## Finding the biaxial strain in the (001) plane at which WMoSi3Ge (P4mm) reaches a given density

Using MACE-MPA-0 in MACE, we search for the biaxial strain in the (001) plane at which the density of WMoSi3Ge (P4mm) lies within 0.03 g/cm³ of 8.42 g/cm³. In this exercise the calculations can be carried out only at the settings -2, -1, 0, +1 and +2 %, so the answer must be chosen from among these values.

Our first run is made at 0 %, and it gives 8.69 g/cm³. At this stage the value is too high. It is known that stretching a crystal usually lowers its density, and so the setting +1 % should bring the value closer to the target. The run gives 8.56 g/cm³. Drawing a straight line through the last two results, we expect the target near +2.1 %. We therefore run at +2 %, the closest setting available, and obtain 8.43 g/cm³. Since this is close enough to the target of 8.42 g/cm³, no further runs are needed.